Matching a desired electronic permittivity within a set of crystals that contain antimony

This search goes through 16 crystals that contain antimony to find one with an electronic permittivity of 7.29 within 0.30. The calculations use r2SCAN in the unnamed code, one crystal at a time. The table below gives the minimum direct gap of the candidates, as obtained in earlier calculations.

<table>
<tr><th>candidate</th><th>minimum direct gap (eV)</th></tr>
<tr><td>SrSb2O6 (P-31m)</td><td>4.022</td></tr>
<tr><td>Ba2YSbO6 (Fm-3m)</td><td>4.759</td></tr>
<tr><td>NbAl2SbO8 (Cm)</td><td>3.970</td></tr>
<tr><td>Na3SbSeS3 (R3m)</td><td>2.153</td></tr>
<tr><td>NbSbO4 (Pna2_1)</td><td>3.100</td></tr>
<tr><td>MgSb2O6 (C2/m)</td><td>2.125</td></tr>
<tr><td>BSb (zinc blende)</td><td>2.851</td></tr>
<tr><td>NbSbO4 (P2_1/c)</td><td>2.565</td></tr>
<tr><td>BSbO4 (I4_1/amd)</td><td>2.432</td></tr>
<tr><td>AlSb (zinc blende)</td><td>2.033</td></tr>
<tr><td>HfRhSb (half-Heusler)</td><td>1.945</td></tr>
<tr><td>CdSbS2Br (C2/m)</td><td>1.881</td></tr>
<tr><td>Al5Sb4As (I-4)</td><td>2.049</td></tr>
<tr><td>PbSb2O6 (P-31m)</td><td>2.997</td></tr>
<tr><td>SrBiSbO6 (P312)</td><td>2.484</td></tr>
<tr><td>AlSb (wurtzite)</td><td>1.400</td></tr>
</table>

For crystals that contain antimony, previous results indicate that the electronic permittivity is mostly lower where the minimum direct gap is larger. This trend is used to choose candidates.

The first candidate is SrSb2O6, and its electronic permittivity comes out as 3.24. The result lies below the target. We therefore move to a smaller minimum direct gap and calculate PbSb2O6 (2.997 eV), which yields 4.08. To bring the value up, we go to a smaller minimum direct gap. The candidate Na3SbSeS3, at 2.153 eV, gives 4.54. This is too low, so a crystal with a smaller minimum direct gap is next: AlSb (wurtzite), whose minimum direct gap is 1.400 eV. It gives 10.04. From a linear estimate through the last two results, the target lies near a minimum direct gap of 1.776 eV. The closest remaining candidate is CdSbS2Br, at 1.881 eV, which gives 7.25. The search is complete after five runs, with this crystal as the result.